The task is to find the biaxial strain in the (0001) plane at which CaCO3 (R-3c) has an effective electron mass of 1.739 mₑ, within 0.007 mₑ, using PBEsol calculations in VASP. Not every setting is open to calculation. Runs can be carried out at -0.8, 0, +0.8 and +1.6 % only.

A first calculation is made at 0 %. It returns 1.791 mₑ. With the value too high and no direction yet known, the next calculation goes to -0.8 %. It returns 1.819 mₑ.

Going by a straight line through the last two runs, the target should be near +1.49 %. The nearest setting, +1.6 %, produces 1.687 mₑ. A straight line through the last two runs reaches the target at about +0.65 %. The nearest available setting is +0.8 %, which gives 1.741 mₑ. That is within the tolerance, so the search ends after four runs.